This entry searches 12 crystals that contain arsenic for a longitudinal speed of sound of 5.528 km/s. A deviation of 0.050 km/s is accepted. Each candidate is calculated in turn with PBE+D3 in CP2K.

The table below lists one value per candidate. That value is the mean nearest-neighbour distance, taken from earlier calculations.

```
candidate,mean nearest-neighbour distance (Å)
AlInAsP (P3m1),2.488
Al4Sb2AsP (Pm),2.485
Ca4SbAs (I4mm),3.067
AlInBiAs (Pmm2),2.635
AlIn2AsP2 (P3m1),2.488
Al2SbAs (P-4m2),2.549
Al4SbAs3 (P-43m),2.512
Ga3In2As4P (R3m),2.484
Ca4BiAs (I4mm),3.090
Al3GaSb2As2 (Pm),2.532
AlGa2As2P (I-4m2),2.429
BAs (zinc blende),2.076
```

The choice of candidate follows a rule for crystals that contain arsenic. In earlier results, a larger mean nearest-neighbour distance mostly came with a lower longitudinal speed of sound. The first candidate is Ca4BiAs. Its longitudinal speed of sound comes out as 4.194 km/s. A result that is too low calls for a smaller mean nearest-neighbour distance. The candidate AlInBiAs has 2.635 Å. It yields 3.667 km/s. The result for AlInBiAs moved away from the target. This runs against the rule of thumb. So the mean nearest-neighbour distance is not all that counts. The search goes on. A result that is too low calls for a smaller mean nearest-neighbour distance. The candidate BAs has 2.076 Å. It yields 7.633 km/s. The last two results, joined by a straight line, suggest a mean nearest-neighbour distance of about 2.373 Å. Among those left, AlGa2As2P (2.429 Å) is closest, and it gives 5.500 km/s. This crystal is the one that was looked for.